There are 11 crystals of space group Cmmm to choose from, and the target is a maximum zone-centre phonon frequency without LO shift of 275.7 cm⁻¹, within 20.0 cm⁻¹. Each candidate gets its own PET-OMat-S calculation in UPET. For every candidate, the mean nearest-neighbour distance is known from previous calculations:

```
candidate,mean nearest-neighbour distance (Å)
Ag3Ru,2.7659
YZr2InN4,2.3242
ZrMoS4,2.4379
CoNi2Pt,2.5737
TiMnO4,1.9320
Fe3Co2Pt,2.4945
Ta2VO6,1.9811
NbW,2.8018
TaAlSe2O2,2.2040
TaFeSe4,2.4387
TaAl3,2.7406
```

Guided by earlier results for crystals of space group Cmmm, the search relies on the finding that those with a larger mean nearest-neighbour distance mostly show a lower maximum zone-centre phonon frequency without LO shift.

1. First up is Fe3Co2Pt, with a result of 254.0 cm⁻¹.
2. Below the target, then. Next in line is TaFeSe4, chosen for its smaller mean nearest-neighbour distance of 2.4387 Å, and it gives 257.5 cm⁻¹.

That matches the target of 275.7 cm⁻¹, so this crystal is the one sought.